A crystal with a substitution energy of 4.9 eV, within 0.3 eV, was searched for among 15 ruthenium-doped crystals. To this end, the substitution energy was computed with the unnamed code, using PBEsol, for one candidate at a time.

The following table lists the candidates together with their distance to the site's neighbours, taken from earlier calculations.

| candidate | crystal structure | defect | mean distance to neighbours (Å) |
|---|---|---|---|
| InAs | zinc blende | Ru-doped, cell of 32 atoms | 2.357 |
| ZnTe | zinc blende | Ru-doped, cell of 32 atoms | 2.566 |
| KNbO3 | Amm2 | Ru-doped, cell of 40 atoms | 1.965 |
| TaIrSi | Pnma | Ru-doped, cell of 24 atoms | 2.387 |
| ThIr3B2 | P6/mmm | Ru-doped, cell of 36 atoms | 2.241 |
| Ir3W | P6_3/mmc | Ru-doped, cell of 24 atoms | 2.713 |
| Ta2O5 | Cmmm | Ru-doped, cell of 28 atoms | 1.940 |
| Al5FeCu4 | P4/mmm | Ru-doped, cell of 40 atoms | 2.504 |
| Fe2B | I4/mcm | Ru-doped, cell of 24 atoms | 2.494 |
| CoRh | WC type | Ru-doped, cell of 36 atoms | 2.613 |
| GaN | zinc blende | Ru-doped, cell of 32 atoms | 1.993 |
| Fe2CoGe | F-43m | Ru-doped, cell of 32 atoms | 2.483 |
| ZrHf3Ti2N6 | C2/m | Ru-doped, cell of 24 atoms | 2.205 |
| MoP2 | Cmc2_1 | Ru-doped, cell of 36 atoms | 2.471 |
| InP | wurtzite | Ru-doped, cell of 48 atoms | 2.260 |

Among ruthenium-doped crystals, a larger distance to the site's neighbours has been found in earlier results to go mostly with a lower substitution energy, and the selection was guided accordingly. The first candidate was Ru-doped MoP2, for which a substitution energy of 0.8 eV was obtained. The result lay below the target. Accordingly, a candidate with a smaller distance to the site's neighbours was selected, namely Ru-doped GaN (1.993 Å), which gave 4.8 eV. With this value, the crystal sought was found, and no further candidates were examined.